Finding the strain along [111] under uniaxial stress that gives Li2CuSb (F-43m) a chosen density

What strain along [111] under uniaxial stress brings the density of Li2CuSb (F-43m) to 5.144 g/cm³? We accept anything within 0.007 g/cm³ and find it with PET-OMat-S calculations in UPET 0.3.1. The list of possible settings is short: -2, -1, 0, +1 and +2 %. Nothing outside that list can be run.

At +1 %, our first calculation comes out at 5.160 g/cm³. The result is too high. It helps to recall that stretching a crystal usually lowers its density. Following that, we try +2 %, which gives 5.123 g/cm³. No setting hits the target here. The neighbours +1 % and +2 % bracket 5.144 g/cm³, yet both miss by more than the tolerance. The nearest result comes from +1 %, at 5.160 g/cm³, and a straight line between the two puts the crossing near +1.4 %.